# The volume per atom of Zn3GaNi3Sb (Amm2) as a function of biaxial strain in the (001) plane, and where it meets the target

For Zn3GaNi3Sb (Amm2), we look for the biaxial strain in the (001) plane that brings the volume per atom to 13.65 Å³, allowing a tolerance of 0.03 Å³. Each run is a calculation with PBEsol in VASP 6.6.1. It is worth stating the constraint explicitly: the only settings available for runs are -2.4, -1.2, 0, +1.2 and +2.4 %.

We begin at 0 % and obtain 13.49 Å³. The value so far is too low. Since stretching a crystal usually gives it more volume, the next setting should lie on the side this indicates, and so we take +2.4 %, which gives 13.73 Å³. From a linear estimate based on the last two runs, the target should lie near +1.6 %. The run at +1.2 %, as close as the settings allow, gives 13.60 Å³. So the search stops short. The results for +1.2 % and +2.4 %, which are adjacent settings, bracket the target of 13.65 Å³, but neither is close enough. Of the two, +1.2 % comes nearer, at 13.60 Å³. Drawing a straight line between them, the target would be reached at about +1.7 %.

For reference, all of these runs are collected here in the order they were carried out.

```
strain (%),volume per atom (Å³)
0,13.49
2.4,13.73
1.2,13.60
```